Sought: the share of Ge replaced by Si that gives BaZrAl4Ge4 (P2/m) a volume per atom of 22.03 Å³ ± 0.05 Å³. Method: PBE. Program: VASP. Calculations are available only at 0, 25, 50, 75 and 100 %.

At 75 %, the calculation yields 21.29 Å³. The result lies below the target. To find out which way the value moves, a run at 100 % is made, giving 21.01 Å³. A straight line through the last two runs reaches the target at about 9 %. The nearest available setting is 0 %, which gives 22.03 Å³. This satisfies the tolerance for the target value 22.03 Å³, and the search ends after three runs.

The table below gives every run in chronological order.

```
share replaced (%)  volume per atom (Å³)
75                                 21.29
100                                21.01
0                                  22.03
```